Calculations with PBEsol in SIESTA 5.4.2 are used to find the biaxial strain in the (001) plane at which Ta3NbO10 (Pmm2) has a minimum direct gap of 2.34 eV, to within 0.01 eV. The crystal structures had been relaxed with PBE before these calculations. At settings other than 0, +0.5, +1 and +1.5 %, no runs could be done.

Starting at +1 % gives a value of 2.28 eV. This is too low, and one run does not show which way to go, so a second run is made at 0 %. It gives 2.34 eV. The result lies close enough to 2.34 eV to count as a match, and the search stopped here.